Tuning the lattice parameter a of BaSrHf2O6 (P4/mmm) by pressure

The lattice parameter a of BaSrHf2O6 (P4/mmm) should come to 4.10 Å, within 0.01 Å. I search over the pressure, with PBE in VASP 6.6.1. I have no settings other than 0, 3, 6 and 9 GPa to work with.

The first run, at 0 GPa, gives 4.17 Å. So far the result is too high. I know that pressure usually shortens the lattice parameters. That points to 3 GPa, and there I got 4.14 Å. Drawing a straight line through the last two results, I expect the target at about 7.0 GPa. At 6 GPa, the nearest setting, the result is 4.12 Å. The last two points, joined by a straight line, put the target near 9.0 GPa. Closest available: 9 GPa. It gives 4.10 Å. This result is within the tolerance, so no further runs are needed.